### A search among crystals of space group R3m for a crystal with a given minimum direct gap

The question is which of 15 crystals of space group R3m has a minimum direct gap of 1.516 eV, within 0.100 eV. We calculate the minimum direct gap for one candidate at a time, with RPBE in SIESTA 5.4.2. For every candidate, the mean atomic mass is known beforehand. It is given in the following table.

| candidate | mean atomic mass (u) |
|---|---|
| K2TaNbO6 | 44.8 |
| GaAlP2 | 39.7 |
| ZnHgSeS | 94.3 |
| Mg2TeS | 52.1 |
| GaAlAs2 | 61.6 |
| Mg4TeSe3 | 57.7 |
| Mg2Zn3Cd2Se7 | 73.0 |
| Mg2Zn3Cd2O7 | 41.5 |
| MgHgTeSe | 107.9 |
| Al8As5P3 | 42.7 |
| ScAlN2 | 25.0 |
| AlGaO3 | 28.9 |
| MgZn3GeO6 | 35.4 |
| GaAlN2 | 31.2 |
| Al2AsP | 40.0 |

Earlier results for crystals of space group R3m show that those with a higher mean atomic mass mostly have a smaller minimum direct gap. This guides the choice of the next candidate.

The first calculation, for GaAlP2, gives 1.799 eV. We are above the target and go to a higher mean atomic mass: the calculation for Al8As5P3, with a mean atomic mass of 42.7 u, yields 1.912 eV. The result for Al8As5P3 moved away from the target, against the rule of thumb. So the mean atomic mass is not all that counts. We continue the search. Since we are above the target, we move to a higher mean atomic mass. Mg2TeS, at 52.1 u, gives 1.571 eV. The search is complete: this is the crystal we were after, found after three runs.